**Volume per atom of AlNiCu2 (P2/m) as a function of biaxial strain in the (001) plane**

We want the biaxial strain in the (001) plane at which AlNiCu2 (P2/m) has a volume per atom of 12.01 Å³, with a tolerance of 0.02 Å³. Each run is a PBE calculation in Quantum ESPRESSO. The available settings are -1, -0.5, 0, +0.5 and +1 %. Values between them cannot be run.

We start at 0 %. The result is 12.13 Å³. At this point the result is too high. It is known that stretching a crystal usually gives it more volume. Applying this, the next setting is -0.5 %, and the run gives 12.07 Å³. A linear estimate from the last two runs puts the target near -1.00 %. We use the closest available setting, -1 %. It gives 12.00 Å³. The result meets the target of 12.01 Å³ within the tolerance. The search stops here.